## Searching among crystals of space group Pm that contain sulfur for a wanted band gap

In this part I wanted to find out which of 12 crystals of space group Pm that contain sulfur has a band gap of 0.54 eV, within 0.06 eV. I calculated the band gap for one candidate at a time with LDA in GPAW 26.7.0. For the geometry of each crystal I used structures relaxed earlier with r2SCAN. For every candidate the mean atomic mass was known beforehand, as shown in the table.

```
candidate	mean atomic mass (u)
Hg2Pb6Se5S3	133.5
Cd3Hg3Te4S2	126.1
ZnHg3SeS3	105.3
ZnCd3S4	66.4
Cd4Te2SeS	102.0
Cd4SeS3	78.1
Hg6TeSe3S2	136.0
Zn4TeSeS2	66.5
NaAgH2S2	32.8
Cd2Pb6Se5S3	122.4
NaLiH2S2	16.0
Zn2Cd2TeSeS2	78.3
```

I chose the next candidate based on earlier results for crystals of space group Pm that contain sulfur, where a higher mean atomic mass usually comes with a smaller band gap.

The first candidate I calculated was NaLiH2S2, and its band gap came out as 3.06 eV. The value was too high. I therefore picked Cd2Pb6Se5S3, with a higher mean atomic mass of 122.4 u, and got 0.43 eV. The value was too low. I therefore picked ZnHg3SeS3, with a lower mean atomic mass of 105.3 u, and got 0.00 eV. The result for ZnHg3SeS3 moved away from the target, against the rule of thumb, so the mean atomic mass is clearly not all that matters. I continued the search anyway. Because the result was too low, I looked for a lower mean atomic mass and chose Zn2Cd2TeSeS2 at 78.3 u. I got 0.00 eV. Since the result was below the target, I moved to a lower mean atomic mass and tried ZnCd3S4 (66.4 u), which gave 0.98 eV. A straight line through the last two results puts the target at a mean atomic mass of about 71.7 u. Of the candidates left, Zn4TeSeS2 (66.5 u) comes nearest, and it gave 0.50 eV. That meets the target of 0.54 eV within the tolerance, so this is the crystal I wanted, found after six runs.